Search for the biaxial strain in the (100) plane that brings the density of W3MoTe4Se4 (Cm) to 8.87 g/cm³, within 0.01 g/cm³, using MACE-MPA-0+D3(BJ) calculations in MACE. Possible settings for the runs: -0.8, 0, +0.8 and +1.6 % only.

The first calculation, at 0 %, comes out at 9.03 g/cm³.

The result is too high, and stretching a crystal usually lowers its density. Moved to +1.6 % accordingly, which gives 8.87 g/cm³.

This is close enough to 8.87 g/cm³, so the search ends here, after two runs.